**Dependence of the lattice parameter a of LiZnP (half-Heusler) on the share of P replaced by As**

I looked for the share of P replaced by As at which the lattice parameter a of LiZnP (half-Heusler) reaches 5.894 Å, within 0.010 Å, by calculating it with PBE in VASP. Only 0, 25, 50, 75 and 100 % can be used as settings.

At 100 %, the first calculation yields 5.972 Å. First run: an extreme setting, and the value is too high. There is nothing further out in that direction, so the search moves the other way. 75 % gives 5.916 Å. The change was in the right direction but too small. Going further, to 25 %, gives 5.805 Å. Since the results at 25 % and 75 % bracket the target, the next run was at 50 %, between the two. It yields 5.860 Å. Since the target of 5.894 Å lies between the results of the adjacent settings 50 % and 75 %, and neither is within the tolerance, the search stops here without a match. I take 75 % as the closest setting (5.916 Å). A linear estimate puts the target at about 65 %.